### A worked search: transverse speed of sound across crystals of space group P-3m1

This example shows how to search 11 crystals of space group P-3m1 for a transverse speed of sound of 3.75 km/s, to within 0.10 km/s, by calculating the transverse speed of sound of one candidate at a time with PBEsol in the unnamed code. Earlier calculations give the mean nearest-neighbour distance for every candidate, as shown here.

```
candidate  mean nearest-neighbour distance (Å)
Ti3CN2                                    2.11
PdRu                                      2.63
Hf3CN2                                    2.25
IrRu                                      2.65
Ti3MoGe2                                  2.60
Zr3CN2                                    2.28
Ti3Cu2Mo                                  2.64
Ti3Al2Mo                                  2.67
Sc2ZrN3                                   2.24
Sc2HfN3                                   2.22
Ti3MoSi2                                  2.56
```

In earlier results for crystals of space group P-3m1, the mean nearest-neighbour distance and the transverse speed of sound mostly move in opposite directions, with a larger mean nearest-neighbour distance going with a lower transverse speed of sound. This tells us which candidate to pick. The search starts with Ti3MoGe2, for which we obtain 2.49 km/s. That is too low, so we pick a crystal with a smaller mean nearest-neighbour distance: Hf3CN2, whose mean nearest-neighbour distance is 2.25 Å. It gives 3.68 km/s. This lies within the tolerance, so we have found our crystal after two runs.